# Which pressure gives YNbO4 (P-4m2) the mean nearest-neighbour distance we want

The question is at which pressure the mean nearest-neighbour distance of YNbO4 (P-4m2) reaches 2.0773 Å, within 0.0006 Å. I answered it with PBEsol calculations in GPAW 26.7.0. I can only run it at 0, 5, 10, 15 and 20 GPa.

I started at 0 GPa. That gives 2.0831 Å. Right now the value is too high. Since pressure usually brings the atoms closer together, I moved to 10 GPa. The value there is 2.0762 Å. The target is bracketed by 0 GPa and 10 GPa. A run at 5 GPa, between the two, gives 2.0793 Å. So there is no setting that works. 2.0773 Å lies between what 5 GPa and 10 GPa give, and they are adjacent. Both results are outside the tolerance. Of the two, 10 GPa is closer at 2.0762 Å. A straight-line estimate gives about 8.2 GPa for the target.

This table gives each run in the order I made it.

| pressure (GPa) | mean nearest-neighbour distance (Å) |
|---|---|
| 0 | 2.0831 |
| 10 | 2.0762 |
| 5 | 2.0793 |